The share of Br replaced by I at which NaBrO3 (P2_13) reaches a given mean nearest-neighbour distance

This part of the data set asks at which share of Br replaced by I the mean nearest-neighbour distance of NaBrO3 (P2_13) reaches 1.8769 Å, within 0.0060 Å. The answer comes from calculations with PBEsol in VASP. The data set contains runs for 0, 25, 50, 75 and 100 %, and for no other settings.

At 25 %, the first calculation gives 1.8508 Å.

Too low so far. A second point is needed to find the direction, and the run at 75 % gives 1.9100 Å.

Drawing a straight line through the last two results puts the target near 47 %. The closest setting that can be used is 50 %, and it gives 1.8789 Å.

This meets the target of 1.8769 Å within the tolerance. The search took three runs in total.